For NaLuTi2O6 (Amm2), the question was at which pressure its density would equal 5.694 g/cm³, within 0.020 g/cm³. It was answered with PBE calculations run in VASP. No runs were possible at settings other than 0, 2.5, 5 and 7.5 GPa.

The starting point was 0 GPa, where the value came out as 5.465 g/cm³.

The value so far was too low. Since pressure raises the density, the next run used 5 GPa, which gave 5.687 g/cm³. This met the target within the tolerance. In all, two runs were made.